What biaxial strain in the (0001) plane gives CdCl2 (R-3m) the minimum direct gap we want?

At which biaxial strain in the (0001) plane does the minimum direct gap of CdCl2 (R-3m) reach 3.463 eV, give or take 0.030 eV? Calculations with PBE+D3(BJ) in VASP can answer that. Runs are possible at 0, +1.5, +3 and +4.5 %, and at no other settings.

To begin with, a run at 0 % gives 3.620 eV. The opening run sat at one end of the range of settings, and its value was too high. With only one direction left to explore, we move to +3 %, which produces 3.264 eV. A linear estimate from the last two runs points to about +1.3 %. The nearest setting we can use is +1.5 %, and it gives 3.443 eV. That is within the tolerance, so the search ends here after three runs.